## Finding the isotropic strain at which InSb (zinc blende) reaches a target volume per atom

Calculations at the r2SCAN level in the unnamed plane-wave code were used to locate the isotropic strain at which InSb (zinc blende) attains a volume per atom of 36.26 Å³, to within 0.20 Å³. Runs can be carried out only at 0, +0.5, +1, +1.5, +2, +2.5 and +3 %, with no intermediate settings.

A first calculation at 0 % gives a value of 35.23 Å³. With the current value too low, the choice of the next setting follows from the fact that a stretched lattice has more volume per atom. Accordingly, +1.5 % is calculated next and yields 36.83 Å³. The linear estimate based on the last two runs is about +0.97 %, and the closest setting that can be used, +1 %, gives 36.29 Å³. This agrees with the target of 36.26 Å³ within the tolerance, and the search therefore ends here.